This part of the data set records a search for the strain along [0001] under uniaxial stress that brings the minimum optical phonon frequency of ScAl3O6 (R3) to 235.5 cm⁻¹, to within 0.4 cm⁻¹, using calculations with PBEsol in the unnamed code. The settings available for runs are 0, +1.2, +2.4 and +3.6 %, and each run uses exactly one of them.

A first calculation at +1.2 % returns 238.1 cm⁻¹.

This is too high, and a single run does not show which way to move, so a second run is made at +2.4 %, which gives 235.2 cm⁻¹.

As this lies within the tolerance of the target, the search ended at this point.

If the runs are interpolated, exactly 235.5 cm⁻¹ is expected at about +2.28 %.